**Tuning the lattice parameter a of LuNiSb (half-Heusler) by share of Lu replaced by Y**

Calculations with LDA, carried out in GPAW, are used to find the share of Lu replaced by Y that brings the lattice parameter a of LuNiSb (half-Heusler) to 6.15 Å, within 0.01 Å. Of all possible settings, only 0, 25, 50, 75 and 100 % are covered by calculations.

Starting at 75 % yields 6.18 Å.

Since one run cannot show the direction, a second is made at 50 % after this high value. It returns 6.15 Å. Here the result is close enough to 6.15 Å to fall within the tolerance, which ends the search.